Finding the biaxial strain in the (0001) plane that gives Zr10Al3Sb3 (P-62m) a chosen strain normal to the plane

The aim is to find the biaxial strain in the (0001) plane that gives Zr10Al3Sb3 (P-62m) a strain normal to the plane of 0.82 %, to within 0.10 %. Runs with PBE in VASP 6.6.1 settle the question. Runs are available only at the following settings: -2.4, -1.2, +1.2 and +2.4 %.

At -2.4 %, the starting point, the result is 1.21 %. The value so far is too high. Since a crystal that is stretched in a plane usually gets thinner across it, the next setting to try is -1.2 %, and it gives 0.58 %. Here the search runs out of settings. The result for -2.4 % and the result for -1.2 % sit on either side of 0.82 %, but neither is within the tolerance. Of the two, -1.2 % comes closest with 0.58 %. Joining the two results with a straight line reaches 0.82 % near -1.7 %.